## Tuning the band gap of CdAg2I4 (I-42m) by share of Ag replaced by Cu

For CdAg2I4 (I-42m), the share of Ag replaced by Cu is adjusted until the calculated band gap lies within 0.03 eV of 3.28 eV. All runs use HLE16 in VASP. All calculations use structures previously relaxed with HSE06. Only the settings 0, 25, 50, 75 and 100 % can be computed.

Starting at 100 %, the result is 2.76 eV. An extreme setting was used first and gave a value below the target. The search is thus confined to the settings on the opposite side, of which 50 % is taken next. It yields 2.92 eV. Right direction, insufficient step. Next run at 25 %: 3.00 eV.

The change was in the correct direction but too small. Continuing to 0 % gives 3.29 eV. The tolerance is met, and no further runs are needed. The search took four runs. By interpolation, the setting for exactly 3.28 eV is about 0.9 %.

Every run from the preceding description appears in the table below, in sequence.

| share replaced (%) | band gap (eV) |
|---|---|
| 100 | 2.76 |
| 50 | 2.92 |
| 25 | 3.00 |
| 0 | 3.29 |